To find the biaxial strain in the (0001) plane that brings the Fermi velocity of Co2NF (R3m) to 3.25 ×10⁵ m/s (within 0.02 ×10⁵ m/s), a series of r2SCAN calculations was run in VASP. Structures used here had been relaxed beforehand with PBEsol. Only the following settings can be checked: -0.5, 0, +0.5 and +1 %.

Run 1 was made at 0 % and gave 2.95 ×10⁵ m/s. A second point is needed to find the direction, as the value is too low. At +0.5 % it is 3.09 ×10⁵ m/s. The next setting comes from a straight line through the last two runs, which hits the target at roughly +1.07 %. Nearest available is +1 %, with 3.24 ×10⁵ m/s. Since this is within tolerance, the search ends after three runs.